In this protocol the strain along a shortest lattice vector under uniaxial stress is varied until the work function of NiSBr (single layer), calculated with LDA in VASP, matches 5.625 eV within 0.005 eV. The setup permits computations at 0, +1.5, +3 and +6 %, and no further settings are included in the series.

The search opens with a run at 0 %, which gives 5.520 eV.

The extreme setting used in the first run produced a value that was too low, which leaves only one side of the range open. The run with +3 % follows and gives 5.567 eV.

From a straight line through the last two points, the target should lie at about +6.7 %. The closest setting that can be used is +6 %, which yields 5.624 eV.

The result therefore agrees with the target of 5.625 eV within the tolerance, and no further runs are needed.